A crystal with a chosen minimum direct gap among crystals that contain indium

Finding which of the 15 crystals that contain indium has a minimum direct gap of 3.359 eV, within 0.100 eV, meant calculating the candidates one after the other, which I did with GLLB-SC in GPAW. The crystal structures themselves had been relaxed beforehand with r2SCAN.

The table below lists the mean atomic mass of each candidate, which was already known.

| candidate | structure | mean atomic mass (u) |
|---|---|---|
| AlGa2InP4 | P-42m | 50.6 |
| Al3InAs4 | P-43m | 61.9 |
| GaInP2 | P-4m2 | 61.6 |
| AlIn3P4 | Cm | 61.9 |
| In2AsP | Pmn2_1 | 83.9 |
| InAlSb2 | P3m1 | 96.3 |
| RbInTe2 | I4/mcm | 113.9 |
| Al2GaInP4 | Pm | 45.3 |
| InAlSb2 | R3m | 96.3 |
| Al2InSb3 | I-4m2 | 89.0 |
| In2CdSe4 | I-4 | 94.0 |
| Al2GaInN4 | Amm2 | 36.8 |
| In2Ge2O7 | Fd-3m | 44.3 |
| YSc2InO6 | R3 | 39.0 |
| AlIn2Sb3 | P3m1 | 103.7 |

The choice was guided by earlier results for crystals that contain indium, where those with a higher mean atomic mass mostly have a smaller minimum direct gap.

My first choice was AlIn3P4, and its minimum direct gap turned out to be 2.121 eV. Since the result was below the target, I moved to YSc2InO6, with a lower mean atomic mass of 39.0 u, and got 6.532 eV. The last two results, joined by a straight line, point to a mean atomic mass of about 55.5 u. Among the remaining crystals AlGa2InP4 is closest, with 50.6 u, and it gave 2.363 eV. From a straight line through the last two results I estimated a mean atomic mass of about 47.8 u, and Al2GaInP4, at 45.3 u, was the closest one still untried. Its result was 2.539 eV. The value fell short, so I went on to In2Ge2O7, whose mean atomic mass of 44.3 u is lower. It came out at 3.331 eV. This is therefore the crystal the search was meant to find, reached after five runs.